For Al3Ga2InAs6 (Cm), we want to find the share of As replaced by P at which the lattice parameter c comes to 10.61 Å, within 0.02 Å. We answer this with calculations using PET-OMAD-S in UPET. The settings available to us are limited to 0, 33.3, 50, 75 and 100 %, so the search has to stay within these values.

To start, we run the calculation at 50 %. It gives 10.55 Å. The result is lower than we want, but one run cannot tell us the direction to take. We therefore make a second run at 75 %, which gives 10.45 Å. A linear estimate from the last two runs puts the target at about 35 %. The nearest setting we can use is 33.3 %, which gives 10.62 Å. That result lies within the tolerance, and we can stop here. The search took three runs.